# Screening films that contain arsenic for their work function

The task here is to find, among 10 films that contain arsenic, a crystal whose work function is 4.48 eV within 0.06 eV. Each candidate is calculated in turn with PBEsol in the unnamed plane-wave code.

The following table gives the mean nearest-neighbour distance for each candidate. All values come from earlier calculations.

| candidate | crystal structure | film | mean nearest-neighbour distance (Å) |
|---|---|---|---|
| Ni2SbAs(11-20) | P-6m2 | 11.3 Å | 2.408 |
| CeGaNi2As(100) | I4mm | 6.1 Å | 2.427 |
| Cu4AgAs3S4(001) | – | 11 Å, Ag at the surface | 2.240 |
| Al2CuAsSe2(100) | I-4m2 | 7.9 Å | 2.386 |
| Co2SbAs(010) | Cm | 11.0 Å | 2.337 |
| BaCo2As2(101) | I4/mmm | 7.3 Å | 2.450 |
| EuCd2As2(0001) | P-3m1 | 14.2 Å | 2.735 |
| SrPdAs(11-20) | P6_3/mmc | 4.2 Å | 2.581 |
| LaAs(001) | rock salt | 12.2 Å | 3.000 |
| Ba2PdPtAs2(11-20) | – | 9 Å, Pt at the surface | 2.695 |

The search is guided by a trend seen in earlier results for films that contain arsenic, namely that those with a larger mean nearest-neighbour distance mostly have a smaller work function.

Our first calculation is for Ba2PdPtAs2(11-20), and the result is 3.40 eV. This is too low, so the next candidate should have a smaller mean nearest-neighbour distance. We take Cu4AgAs3S4(001), with a mean nearest-neighbour distance of 2.240 Å, and obtain 4.51 eV. With this value inside the tolerance, the search is complete after two runs, and this crystal is the one sought.